Searching crystals that contain carbon for a crystal with the density I need

The aim is to find, among 12 crystals that contain carbon, a crystal whose density is 2.65 g/cm³ to within 0.30 g/cm³. Each candidate is calculated in turn with SevenNet-0 using SevenNet 0.13.0. The table below gives the mean atomic mass of each candidate, which is already available.

\begin{tabular}{lr}
\hline
candidate & mean atomic mass (u) \\
\hline
K2VCS (P-6m2) & 35 \\
Cs2LiMnC6N6 (Fm-3m) & 30 \\
ZrTa2C3 (P-3m1) & 82 \\
Hf2Nb3CN4 (Immm) & 70 \\
CuBiC2O6 (R-3) & 39 \\
Na2PdC2 (P-3m1) & 35 \\
Zr4HfC2O3 (R-3m) & 62 \\
Zr4CN3 (Cmmm) & 52 \\
Ti6CN5 (Cmmm) & 31 \\
ZrVC2 (R-3m) & 42 \\
SiPbC2 (R3m) & 65 \\
V7WCN5 (Amm2) & 44 \\
\hline
\end{tabular}

For crystals that contain carbon, earlier results show that the density is mostly higher where the mean atomic mass is higher, so the search follows that trend. The first candidate is Na2PdC2, and its density comes out at 3.19 g/cm³. As the result lies above the target, the search continues with Ti6CN5, where the mean atomic mass is lower at 31 u, and obtains 5.28 g/cm³. This is a step away from the target for Ti6CN5, which the rule of thumb did not predict, so the mean atomic mass is not the whole story. The search continues with the remaining candidates. As the result lies above the target, the search continues with Cs2LiMnC6N6, where the mean atomic mass is lower at 30 u, and obtains 2.57 g/cm³. This crystal fits the requirement, so no further candidates need to be checked.